### Search over biaxial strain in the (0001) plane for a target volume per atom in BN (P6_3/mmc)

Using VASP with r2SCAN+rVV10, we locate the biaxial strain in the (0001) plane at which BN (P6_3/mmc) reaches a volume per atom of 8.3 Å³ to within 0.1 Å³. The available settings are limited to -2.4, -1.2, 0, +1.2 and +2.4 %.

Our starting point is 0 %, with a result of 8.8 Å³.

So far the result is too high. From physics, stretching a crystal usually gives it more volume. This points to −2.4 %, and the run gives 8.3 Å³.

The search therefore ends after two runs, since the result falls within the tolerance.